For Al3AsPN (P3m1), the question is which biaxial strain in the (0001) plane yields a mean nearest-neighbour distance of 2.1481 Å within 0.0010 Å. Calculations with MACE-MPA-0, carried out in MACE, provide the answer. Calculations are available only at the following settings: -1, 0, +1 and +2 %.

The first run, at 0 %, gives 2.1555 Å.

The current value is too high, and the physics offers a clear guide here: stretching a crystal usually moves its atoms apart. Following this, the search turns to −1 %, where the value is 2.1487 Å. The target is reached at −1 %, where the value is 2.1487 Å.